We look for the strain along [1-100] under uniaxial stress that brings the minimum direct gap of YAlO3 (R32) to 5.83 eV. A deviation of 0.02 eV is allowed. The method is HSE06, in VASP. The structures come from an earlier relaxation with PBEsol. We can run the calculation at -1.2, 0, +1.2 and +2.4 % only.

At 0 %, the first run gives 6.04 eV. This is above the target. With only one run, the direction is unclear. So we also run at -1.2 %. The result is 6.15 eV. A linear estimate from the last two runs gives about +2.3 %. The closest setting we can use is +2.4 %. The result is 5.83 eV. The value lies within the tolerance, so we stop.